The target is a density of 6.313 g/cm³ for Li2PbAsN (P4/mmm), with a tolerance of 0.010 g/cm³. The biaxial strain in the (001) plane is varied, and each setting is calculated with PBE in Quantum ESPRESSO. Only the values -1, -0.5, 0, +0.5 and +1 % can be sampled in the calculations.

The starting point is 0 %. It gives 6.272 g/cm³. The value is too low at this point. We moved to -1 %, since stretching a crystal usually lowers its density. The new value is 6.368 g/cm³. A straight line through the last two runs reaches the target at about -0.43 %. The nearest available setting is -0.5 %, which gives 6.320 g/cm³. This meets the target of 6.313 g/cm³ within the tolerance. The search ends.

Below is the full list of runs, in the order in which they were made.

| strain (%) | density (g/cm³) |
|---|---|
| 0 | 6.272 |
| -1 | 6.368 |
| -0.5 | 6.320 |